Which of 14 films that contain tantalum has a density of states near the Fermi level of 0.815 states/eV per atom, within 0.030 states/eV per atom? Candidates were calculated one at a time using PBEsol in Quantum ESPRESSO 7.5. From earlier calculations, the mean nearest-neighbour distance was available for every candidate:

```
candidate        crystal structure                    film  mean nearest-neighbour distance (Å)
TaNbN(100)                  P4/nmm                   4.7 Å                                 2.06
HfTaC2(10-10)                 R-3m                   4.6 Å                                 2.08
TaNbB2(010)                   Amm2                   6.5 Å                                 2.06
TaNb3N4(100)                  Imm2                   7.4 Å                                 2.09
Ta2VC3(001)                   Immm                  13.8 Å                                 2.13
TaNbC2(11-20)                P-6m2                   7.4 Å                                 2.07
TaMn2Al(110)               Heusler                   4.2 Å                                 2.43
TaN(11-20)                 WC type                   8.8 Å                                 2.14
Ta2AsP(010)                   Imm2                   5.1 Å                                 2.51
TiTaAlSi(11-20)                  –  7 Å, Al at the surface                                 2.51
TiTaRu2(100)                  Pmma                   4.4 Å                                 2.52
Ta2NbC3(001)                I4/mmm                  13.4 Å                                 2.17
TaNb2Ru9(0001)               P-3m1                   6.7 Å                                 2.65
ZrTa2(100)                  I4/mmm                   8.4 Å                                 2.77
```

The choice was guided by earlier results for films that contain tantalum, among which a larger mean nearest-neighbour distance mostly went with a higher density of states near the Fermi level. The search started with TaNbC2(11-20), which gave 0.528 states/eV per atom. Too low. The next candidate, TaMn2Al(110), had a larger mean nearest-neighbour distance (2.43 Å) and gave 0.812 states/eV per atom. This crystal fulfilled the target, 0.815 states/eV per atom, and the search ended after two runs.